For LiInO2 (I4_1/amd), the question was which pressure would bring the band gap to 2.409 eV, within 0.030 eV. Runs with PBEsol in VASP were made to settle it. The available settings were 0, 5, 10 and 20 GPa, and no calculations were made between or beyond them.

The first run, at 10 GPa, gave 2.230 eV. As the first value was too low and its trend unknown, a second run was made at 5 GPa, which gave 2.096 eV. Treating the last two results as lying on a straight line gave an estimate of about 16.7 GPa, so the next run was made at 20 GPa, yielding 2.430 eV. The result was close enough to 2.409 eV, within the tolerance, and the search stopped here.